The question for Sc3GaN4 (Pmm2) is at which pressure its density reaches 4.335 g/cm³, within 0.010 g/cm³. We are answering it with PBE calculations in VASP. We can carry out the calculations at 0, 2, 4 and 8 GPa, and at no other settings.

Starting from 0 GPa, we get 4.141 g/cm³. Our current value is too low, and pressure raises the density. That tells us which side to search, so the next setting was 4 GPa, giving 4.241 g/cm³. From the last two points, a straight line hits the target at roughly 7.8 GPa. The closest setting on offer is 8 GPa, with a result of 4.335 g/cm³. This is close enough to the target of 4.335 g/cm³, and we stop after three runs.